**Locating a crystal with a chosen longitudinal speed of sound among crystals of four elements**

This protocol describes a search through 12 crystals of four elements for a longitudinal speed of sound of 5.173 km/s, within 0.100 km/s. The candidates are calculated one by one with SevenNet 0.13.0 at the SevenNet-l3i5 level. The following table gives, for each candidate, the volume per atom as found in earlier calculations.

```
candidate   structure  volume per atom (Å³)
LiIn3P2Te2      P-4m2                  30.0
Ca2TiMnO6       Fm-3m                  11.3
Cd4Te2SeS        P3m1                  32.1
In6As4PN         Pmm2                  26.3
CoPd2PtSi4         Pm                  14.3
Co3IrSi3Ge         R3                  12.0
HfWMo2N4         C2/m                  10.7
Cd4TeSeS2          Cm                  29.5
CrFeCo6Si8         R3                  11.1
NaLiTa2O6         R32                  11.6
Sr2TaRuO6        C2/m                  13.0
AlAgTeS            P1                  26.3
```

For crystals of four elements, earlier results indicate that the longitudinal speed of sound is mostly lower when the volume per atom is larger. The next candidate is chosen with this in mind.

For NaLiTa2O6, the first candidate, the longitudinal speed of sound is 5.873 km/s. We are above the target and go to a larger volume per atom: the calculation for CoPd2PtSi4, with a volume per atom of 14.3 Å³, yields 5.129 km/s. That meets the target of 5.173 km/s, so the search stops with this crystal.